There are 8 crystals that contain platinum. We need one with a volume per atom of 12.4 Å³ within 0.2 Å³. Each candidate is run separately with PBE in SIESTA 5.4.2. For every candidate, the mean atomic mass is known in advance. It is given below.

| candidate | mean atomic mass (u) |
|---|---|
| NiPtSi2 (Pm) | 77 |
| PdPtF6 (R-3) | 52 |
| Ag4Pt (R-3m) | 125 |
| Co2NiPt (Cmmm) | 93 |
| FePt (R-3m) | 125 |
| BaPtSb (P-6m2) | 151 |
| NiPt3Si4 (I4mm) | 95 |
| CdAu2Pt2Ge (P-6m2) | 162 |

Earlier results on crystals that contain platinum are used here. In that group, the volume per atom is mostly larger where the mean atomic mass is higher.

First candidate: FePt. Its volume per atom is 14.2 Å³. Too high, so we look for a lower mean atomic mass. Co2NiPt has 93 u. It gives 12.4 Å³. The target was 12.4 Å³. This crystal meets it, so the search stops.